Goal: find, among 14 crystals of space group Pm-3m, one with a heat capacity at 300 K of 26.45 J/(K·mol of atoms) (±0.30 J/(K·mol of atoms)). Each candidate is calculated in turn with PBEsol in VASP. Here are the candidates with their volume per atom, taken from earlier calculations:

```
candidate  volume per atom (Å³)
NiIr3Si8                   14.7
Rb3KBr4                    39.0
Ti4C3N                      9.7
YPb3S4                     24.6
Mg3PbS4                    20.0
Na4ICl3                    25.1
Sr4SeS3                    27.5
Li8TeS3                    16.8
Na4HF3                     12.6
Ba3SrF8                    18.4
TiNb3C4                    10.8
CsK3Br4                    38.9
K4IBr3                     37.5
NiPt3Si8                   15.2
```

Going by past results for crystals of space group Pm-3m, those with a larger volume per atom mostly show a higher heat capacity at 300 K, and the candidate is chosen accordingly. First up: Sr4SeS3, giving 24.26 J/(K·mol of atoms). Fell short. Next, K4IBr3, whose volume per atom is larger at 37.5 Å³, gives 26.14 J/(K·mol of atoms). Too low. A larger volume per atom should help, so the next candidate is CsK3Br4, with a volume per atom of 38.9 Å³. It gives 26.24 J/(K·mol of atoms). So this one matches 26.45 J/(K·mol of atoms), and the search ends here.